To find the share of Ge replaced by Pb that brings the volume per atom of HfFeGe (P-62m) to 14.57 Å³ (tolerance 0.20 Å³), we ran a series of PBEsol calculations in VASP 6.6.1. Within this study, runs can be made at 0, 33.3, 66.7 and 100 % and at no other setting.

Starting from 66.7 %, we obtain 17.42 Å³. The value exceeds the target, and with a single run the direction is unknown. At 100 %, a second calculation gives 18.39 Å³.

Because the previous step led away from the target, we tried 0 % instead, which yields 14.67 Å³. No further settings were tried, as this value falls within the tolerance. The search thus required three runs.